Biaxial strain in the (001) plane required for a given mean nearest-neighbour distance of TaNb2CN2 (Imm2)

Calculations with r2SCAN, carried out in VASP 6.6.1, are used to find the biaxial strain in the (001) plane that brings the mean nearest-neighbour distance of TaNb2CN2 (Imm2) to 2.1246 Å, within 0.0040 Å. Of all possible settings, only -3, -1.5, 0, +1.5 and +3 % are covered by calculations.

The first run, at -1.5 %, gives 2.1459 Å.

The value so far is too high. Since stretching a crystal usually moves its atoms apart, the next setting is -3 %, on the side this points to. It gives 2.1263 Å. Here the result is close enough to 2.1246 Å to fall within the tolerance, which ends the search.